## Crystals of space group P-3m1 that contain oxygen with a given band gap

The search seeks, among 11 crystals of space group P-3m1 that contain oxygen, one with a band gap of 0.5 eV to within 0.1 eV, calculating each candidate in turn with PBE in SIESTA.

The table lists the formation energy of each candidate as obtained in earlier calculations.

```
candidate    formation energy (eV/atom)
Na3TaNb2O9                        -2.61
Ba3Mn4PbO12                       -2.15
SrAl2SnO6                         -2.46
Ti2AlIn3O9                        -2.08
ZrAl2PbO6                         -2.59
NaLiNi4O6                         -1.07
ZnIn2SnO4                         -1.03
BaCu2GeO4                         -1.02
SrZrAl2O6                         -3.07
HfAl2PbO6                         -2.61
GaInFe2O6                         -1.39
```

Candidates are selected according to a trend among crystals of space group P-3m1 that contain oxygen: earlier results show that a higher formation energy mostly goes with a smaller band gap.

SrZrAl2O6 is taken first and gives 2.2 eV. The value is too high. GaInFe2O6 is calculated next, because its formation energy of -1.39 eV/atom is higher. The result is 0.0 eV. To raise the result, Ti2AlIn3O9, with a lower formation energy of -2.08 eV/atom, is calculated next: 0.0 eV. Too low, so the search turns to a lower formation energy, choosing Na3TaNb2O9 (-2.61 eV/atom), which gives 1.7 eV. The last two results, joined by a straight line, point to a formation energy near -2.24 eV/atom. Among those left, Ba3Mn4PbO12 at -2.15 eV/atom is closest, and it gives 0.6 eV. This crystal is therefore the one sought, and the search ends.